# A search over crystals that contain germanium for a chosen minimum direct gap

Which of 14 crystals that contain germanium has a minimum direct gap of 1.973 eV, give or take 0.100 eV? To answer this, we calculate the minimum direct gap of one candidate after another, using PBE in GPAW. Earlier calculations already give the mean nearest-neighbour distance for each candidate, as listed in the following table.

| candidate | structure | mean nearest-neighbour distance (Å) |
|---|---|---|
| ZrHfGe2O8 | Cmm2 | 1.96 |
| HfGe5N8 | Pm | 1.87 |
| Si5Ge7 | P3 | 2.41 |
| Si4GePbN8 | R3m | 1.90 |
| SiGeSn2O8 | Immm | 1.89 |
| GePbB12 | P4/mmm | 1.89 |
| GeSnTe2 | R-3m | 3.06 |
| KNaGeAs2 | Ima2 | 2.79 |
| Ge2Sn4Te5Se | P3m1 | 2.98 |
| Si3GeO8 | Fmm2 | 1.64 |
| ZrGeO3 | cubic perovskite | 2.23 |
| ZnIn2GeO6 | R-3 | 1.99 |
| SiGeO4 | P321 | 1.69 |
| Ge2SnTe3 | I4/mmm | 2.98 |

For crystals that contain germanium, earlier results suggest that a larger mean nearest-neighbour distance mostly goes with a smaller minimum direct gap. This trend helps us decide which candidate to try next. We start with Si4GePbN8, whose minimum direct gap comes out as 1.053 eV. Since we are below the target, the next candidate should have a smaller mean nearest-neighbour distance. We choose Si3GeO8, whose mean nearest-neighbour distance is 1.64 Å, and get 4.426 eV. A straight line through the last two results puts the target at a mean nearest-neighbour distance of about 1.83 Å. Of the candidates left, HfGe5N8 is closest, at 1.87 Å. It gives 1.460 eV. That falls short of the target, so we move to SiGeO4, which has a smaller mean nearest-neighbour distance of 1.69 Å. The calculation gives 3.525 eV. After four runs, the search ends without a match. Judging by the results so far and the rule that guided the search, the crystal we want should have a mean nearest-neighbour distance between 1.69 Å and 1.87 Å, yet none of the untried candidates falls in that range. The closest result was that of HfGe5N8, at 1.460 eV.